**Finding the pressure at which KLaSn2O6 (P4/mmm) reaches a target change in volume per atom**

This workflow looks for the pressure that brings the change in volume per atom of KLaSn2O6 (P4/mmm) to -2.8 %, allowing a deviation of 0.2 %, and answers the question with PBEsol calculations in Quantum ESPRESSO. Runs are possible only at the following settings: 2.5, 5, 7.5 and 10 GPa.

Starting at 2.5 GPa, the workflow obtains -1.5 %. With the starting setting at the edge of what is available and its result above the target, the search can only proceed in one direction. It moves to 5 GPa, where the calculation returns -2.9 %. The result is within the tolerance, so the workflow accepts it and stops the search. Interpolation between the runs gives about 4.82 GPa as the setting for exactly -2.8 %.